Which of 13 films that contain silicon has an electron affinity of 3.93 eV, within 0.06 eV? The electron affinity is calculated for one candidate at a time with LDA in CP2K 2026.2. The crystal structures had previously been relaxed with PBEsol. The following table gives, for each candidate, the band gap as found in earlier calculations.

```
candidate,crystal structure,film,band gap (eV)
Si4GeSn(010),Imm2,"4.0 Å, H-capped",1.58
Si2GeSn(11-20),P3m1,"6.1 Å, H-capped",1.84
SiGe3(11-20),P3m1,"7.9 Å, H-capped",1.44
Si3Ge4C(010),Cm,3.8 Å,0.50
SiGe2C(11-20),P3m1,3.5 Å,0.40
MgSiP2(110),I-42d,12.2 Å,1.14
SiPbC2(11-20),P3m1,6.8 Å,0.24
Si3Ge2Sn(11-20),P3m1,"8.1 Å, H-capped",1.21
Si4AsN3O2(110),–,"9 Å, As at the surface",0.83
SiGeN2O(100),P2_1,14.4 Å,3.02
ZrSiC2(11-20),P3m1,6.6 Å,0.19
SiGeSn2(11-20),R3m,"8.6 Å, H-capped",0.97
Si2N2O(110),–,"9 Å, N at the surface",3.84
```

Earlier results for films that contain silicon show that those with a larger band gap mostly have a smaller electron affinity. This guides the choice of candidate.

1. The search begins with SiGe3(11-20), which gives 3.01 eV.
2. The value lies below the target, so ZrSiC2(11-20), whose band gap of 0.19 eV is smaller, is calculated next, giving 3.95 eV.

The result falls within the tolerance of the target, so this is the crystal being sought.